The task is to find, among 15 crystals that contain indium, one whose band gap is 0.823 eV to within 0.080 eV. Each candidate is calculated in turn with LDA in SIESTA. A relaxation with r2SCAN preceded these calculations and provided the crystal structures.

The mean atomic mass is already known for every candidate, as listed below.

| candidate | structure | mean atomic mass (u) |
|---|---|---|
| In5SbAs3P | R3m | 95.16 |
| ScInO3 | P6_3/mmc | 41.55 |
| TaNbIn2O8 | P2 | 52.62 |
| InTe | Immm | 121.21 |
| GaIn2Te3 | C2/m | 113.69 |
| In2SbAs | P3m1 | 106.58 |
| AlIn2AsP2 | P3m1 | 65.58 |
| InSe | Pnnm | 96.90 |
| Al3GaInP5 | R3m | 42.04 |
| AlGaIn2N4 | I-4 | 47.80 |
| AlGaIn2O6 | Cm | 42.23 |
| Ba2YInSe5 | Cmc2_1 | 97.03 |
| In2AgAu4Sn | Pmm2 | 155.51 |
| In2AsP | P4/mmm | 83.88 |
| InAuSb | P4/nmm | 144.52 |

We can be guided by a trend seen before in crystals that contain indium: those with a higher mean atomic mass mostly have a smaller band gap.

The first candidate is GaIn2Te3, and its band gap comes out as 0.000 eV. This is too low, so we turn to a crystal with a lower mean atomic mass: In2AsP, with 83.88 u. It gives 0.000 eV. We are below the target, so we move to TaNbIn2O8, with a lower mean atomic mass of 52.62 u. Its result is 3.185 eV. From a straight line through the last two results we estimate a mean atomic mass of 75.80 u. The nearest candidate left is AlIn2AsP2, with 65.58 u, giving 0.866 eV. The result fits the target of 0.823 eV, so this is the crystal we wanted. In all, the search took four runs.